For MnFe2 (CdI2 type), the biaxial strain in the (0001) plane is adjusted until the mean nearest-neighbour distance comes to 2.2905 Å, within 0.0050 Å. The mean nearest-neighbour distance is calculated with LDA in VASP. Runs are available only at -4.5, -3, -1.5 and 0 %.

The search starts at 0 %. The result is 2.3964 Å. The last result was too high. The next setting was chosen on the side indicated by a known effect. That effect is that stretching a crystal usually moves its atoms apart. With -1.5 %, the value is 2.3647 Å. A straight line through the last two results meets the target near -5.0 %. The run at -4.5 % gives 2.2927 Å. This value lies close enough to the target of 2.2905 Å. The search is complete.